Goal: a lattice parameter a of 3.37 Å for TaWTe3S (P3m1), within 0.01 Å, by tuning the pressure. Calculations: rev-vdW-DF2 in VASP. The settings open to me are 0, 2, 4 and 6 GPa, and nothing else.

At 0 GPa the result is 3.49 Å.

So far the result is too high. I know that pressure usually shortens the lattice parameters, so the next setting to try was 2 GPa. It gave 3.45 Å.

By a straight line through the last two results, the target lies at about 6.0 GPa. I ran the nearest setting, 6 GPa, and got 3.37 Å.

Good enough: the result is within tolerance, and I made three runs in total.